Calculations with MS2 in VASP 6.6.1, one candidate at a time, should find which of 9 crystals that contain gallium has a maximum atomic spin moment of 3.69 μB within 0.05 μB. PBEsol provides the relaxed crystal structures that these calculations start from.

Earlier calculations give the density of states near the Fermi level of each candidate, as the following table lists.

| candidate | DOS within 0.2 eV of the Fermi level (states/eV per atom) |
|---|---|
| MnGa2PbO6 (P-6m2) | 0.106 |
| MnGa2SiO6 (P-6m2) | 0.089 |
| MnGa2Co (P4/mmm) | 0.377 |
| MnGa2Ru (P4/mmm) | 0.438 |
| MnGa2Fe (P4/mmm) | 0.597 |
| MnGa2Cu (P4/mmm) | 0.338 |
| MnGa2Ir (P4/mmm) | 0.359 |
| La2TiGaO6 (P4/mmm) | 0.272 |
| MnGa2SnO6 (P-6m2) | 0.170 |

To choose among the candidates, the search uses what earlier results show for crystals that contain gallium, namely that a higher density of states near the Fermi level mostly comes with a smaller maximum atomic spin moment. A first calculation for MnGa2Co yields 2.39 μB. This is too low, so the next candidate has a lower density of states near the Fermi level: MnGa2SnO6, with 0.170 states/eV per atom. It gives 3.67 μB. This value meets the target of 3.69 μB, so the search has found its crystal.